# Searching among films with (11-20) faces that contain sulfur for a crystal with a chosen minimum direct gap

Which of 12 films with (11-20) faces that contain sulfur reaches a minimum direct gap of 2.798 eV, within 0.080 eV? To answer this, the minimum direct gap is computed with PBEsol in VASP for one candidate at a time. Each candidate's mean nearest-neighbour distance has been calculated before, and the table below summarizes these results.

```
candidate           crystal structure    film  mean nearest-neighbour distance (Å)
ScCuS2(11-20)                    P3m1   7.4 Å                               2.2825
ZnS(11-20)                   wurtzite   5.7 Å                               2.2645
Sr2SO(11-20)                     R-3m   3.9 Å                               2.4307
Zn2BeSeS2(11-20)                 P3m1   3.7 Å                               2.1532
Zn3Cd2Se2S3(11-20)                R3m   8.0 Å                               2.3420
Ga4CdAs4S(11-20)                  R3m   4.0 Å                               2.3719
Cd5Te2SeS2(11-20)                 R3m   4.3 Å                               2.5383
Ga4CdSb4S(11-20)                  R3m   8.6 Å                               2.5527
Pb3SeS2(11-20)                  P-3m1   8.4 Å                               2.7472
YCuSO(11-20)                      R3m  11.4 Å                               2.1593
MgZn3Se2S2(11-20)                P3m1   3.9 Å                               2.3100
Ge4SnTe4S(11-20)                  R3m   8.4 Å                               2.6934
```

Among films with (11-20) faces that contain sulfur, earlier results show that those with a larger mean nearest-neighbour distance mostly have a smaller minimum direct gap. This guides the choice of the next candidate.

The first calculation, for Zn2BeSeS2(11-20), yields 3.224 eV. With the last result too high, ZnS(11-20) is chosen next for its larger mean nearest-neighbour distance of 2.2645 Å. Its calculation gives 2.809 eV. This crystal is therefore the one the search was looking for, and the search ends after two runs.